Using VASP 6.6.1 with SCAN, candidates among 9 films that contain zinc are calculated one by one until one has an electron affinity of 3.8 eV, within 0.1 eV. All calculations start from structures relaxed with PBE. Known band gap values for the candidates, from earlier calculations:

| candidate | crystal structure | film | band gap (eV) |
|---|---|---|---|
| ZnS(10-10) | P6_3mc | 16.7 Å | 2.2 |
| ZnCdBrN(11-20) | R3m | 3.5 Å | 0.5 |
| MgZnSeS(11-20) | P3m1 | 6.1 Å | 3.1 |
| Mg2ZnO3(001) | Immm | 18.1 Å | 1.9 |
| Mg2ZnCdO4(11-20) | P3m1 | 6.7 Å | 1.9 |
| ZnBeSe2(110) | I-42d | 9.7 Å | 2.9 |
| LiZnSb(10-10) | P6_3mc | 7.7 Å | 0.4 |
| Zn2Cd3TeSe4(010) | Cm | 4.3 Å | 2.3 |
| ZnAs(001) | Pbca | 11.5 Å | 0.8 |

Among films that contain zinc, a larger band gap mostly goes with a smaller electron affinity, according to earlier results. The choice follows this. First candidate: Zn2Cd3TeSe4(010), with an electron affinity of 3.6 eV. The result lies below the target. The next candidate therefore has a smaller band gap: Mg2ZnCdO4(11-20), at 1.9 eV, which gives 4.0 eV. Drawing a straight line through the two latest points gives a band gap of roughly 2.1 eV. ZnS(10-10), with 2.2 eV, is nearest and yields 3.9 eV. This crystal fits the target, and the search ends after three runs.